We search 13 films that contain iron for one with a surface energy of 2.2 J/m² (to within 0.1 J/m²), calculating candidates one by one with PBEsol in VASP. Earlier calculations provide the following mean nearest-neighbour distances for the candidates.

```
candidate        crystal structure    film  mean nearest-neighbour distance (Å)
FeBiI(100)                  Pmn2_1   3.7 Å                               2.4998
ZnFeNi2(110)                  Pmmm   6.1 Å                               2.4244
Mn3FeTe4(10-10)              P-3m1   3.5 Å                               2.6374
Fe3Co(010)                    Cmmm   7.9 Å                               2.3874
AlFe2Co(110)                P4/mmm   7.7 Å                               2.3888
FeNi(10-11)                   R-3m   4.3 Å                               2.3846
Fe4Co(100)                    C2/m  11.4 Å                               2.3756
FeNi4Pd2(100)                 C2/m   8.5 Å                               2.4573
FeCoB2(010)                 Pmc2_1   7.8 Å                               1.9112
Fe2RuPb(110)               Heusler   6.5 Å                               2.6012
FeCoNi2B2(110)                Fmm2   7.2 Å                               2.0183
Fe3Ni(010)                    Cmmm   5.8 Å                               2.4040
FeO(101)                  P4_2/mmc   9.7 Å                               1.8606
```

For films that contain iron, earlier results suggest that the surface energy is mostly lower where the mean nearest-neighbour distance is larger, and the search follows this trend.

The first result, for Fe2RuPb(110), is 1.1 J/m².

The result is below the target. Next is Fe4Co(100), with a smaller mean nearest-neighbour distance of 2.3756 Å, giving 3.0 J/m².

A linear estimate from the last two points suggests a mean nearest-neighbour distance near 2.4706 Å. Of those left, FeNi4Pd2(100), at 2.4573 Å, comes closest and yields 2.2 J/m².

This is the crystal we were after, which completes the search.